To find the shear strain between [100] and [001] that brings the minimum optical phonon frequency of GeO2 (rutile) to 160.7 cm⁻¹ within 0.5 cm⁻¹, a series of PET-MAD-S 1.6 calculations was run in UPET. Calculations are, however, available only at 0, +2.25, +4.5 and +6.75 %, so the answer must be drawn from these settings alone.

Starting at 0 %, one obtains 169.8 cm⁻¹. +4.5 % is taken next, because the first run, made at the outermost setting, returned a value that was too high and so left only one direction open. The value at +4.5 % is 164.3 cm⁻¹. On a linear estimate, the target should be met at approximately +7.4 %. The closest setting on offer is +6.75 %, and there the result is 160.5 cm⁻¹. This falls within the tolerance, and the search concludes after three runs.